# Matching a wanted Fermi velocity within a set of crystals of space group R-3m

Among 11 crystals of space group R-3m, we look for one with a Fermi velocity of 5.840 ×10⁵ m/s, to within 0.200 ×10⁵ m/s. Each candidate is calculated in turn with PBEsol, using GPAW 26.7.0. The crystal structures were relaxed beforehand with PBE. Each candidate's mean atomic mass is known in advance. Here they are.

| candidate | mean atomic mass (u) |
|---|---|
| HgSbSe2 | 120 |
| SnBi | 164 |
| NiPt | 127 |
| Mn2TeS | 67 |
| AlInTe2 | 99 |
| Cd2AsI | 107 |
| AlAgTe2 | 98 |
| TiPbN2 | 71 |
| CrPdO2 | 48 |
| Cd2TeS | 96 |
| Cd2AsCl | 84 |

Among crystals of space group R-3m, a higher mean atomic mass has mostly gone with a higher Fermi velocity in earlier results. We use this to decide which candidate to try. We start with Cd2TeS, which gives 4.880 ×10⁵ m/s. Too low. The next candidate, Cd2AsI, has a higher mean atomic mass of 107 u and gives 5.828 ×10⁵ m/s. At 5.828 ×10⁵ m/s, Cd2AsI lies within the tolerance, so the search ends after two runs.